The question is simple to state: what thickness of a film with (10-10) faces gives NiAu (R-3m) a maximum atomic spin moment of 0.713 μB, to within 0.005 μB? Calculations with PBE in the unnamed code provide the answer. For this question, I am limited to 4.1, 4.9, 5.7 and 6.5 Å.

A run at 5.7 Å comes first, and it yields 0.726 μB. That is too high, and a single run does not tell me which way to go, so I make a second run at 4.9 Å. It gives 0.804 μB. Since the last step took me further from the target, the next run is at 6.5 Å, on the other side. It yields 0.714 μB. This result lies within the tolerance of the target value, so no further run is needed.